Here is the question. At which isotropic strain does the shortest interatomic distance of Ba4Sb2O (I4/mmm) reach 2.45 Å, within 0.01 Å? We answer it with PBEsol calculations in the unnamed plane-wave code. There are runs at -5.75, -2.99, 0 and +2.1 %. Those are the only settings we can use.

The first run is at +2.1 %. It gives 2.66 Å. The value came out too high. What we know is that stretching the lattice lengthens the bonds. So 0 % is the sensible next step. It gives 2.60 Å. Draw a straight line through the last two runs. It hits the target at about -5.2 %. The nearest setting we can use is -5.75 %, and it gives 2.45 Å. This meets the target 2.45 Å within the tolerance. No more runs are needed.